Goal: which of 9 crystals that contain oxygen has a bulk modulus of 194 GPa, within 3 GPa? Bulk modulus calculated one candidate at a time, with PET-OMat-S in UPET 0.3.1. Each candidate already has a calculated volume per atom. The values are below.

| candidate | structure | volume per atom (Å³) |
|---|---|---|
| CaTa2O6 | P4_2/mnm | 12.895 |
| La2MnSnO6 | C2/m | 13.951 |
| RbYCr2O6 | P4/mmm | 11.571 |
| HfV2O6 | C2 | 20.233 |
| ReMoO6 | P4mm | 13.884 |
| TiNbMn2O8 | Cmmm | 11.012 |
| K2TaBiO6 | P4/mmm | 14.274 |
| V3CrO6 | R3 | 10.641 |
| Al2MoO6 | P-31m | 9.547 |

Among crystals that contain oxygen, earlier results link a larger volume per atom to a lower bulk modulus in most cases. The choice follows this.

Started with La2MnSnO6. Got 126 GPa. Under target, so smaller volume per atom next. Candidate TiNbMn2O8, volume per atom 11.012 Å³. Result: 182 GPa. From the last two results, a straight line points to a volume per atom of about 10.382 Å³. Ran V3CrO6 (10.641 Å³): 193 GPa. So this crystal meets the target of 194 GPa. Search finished after three runs.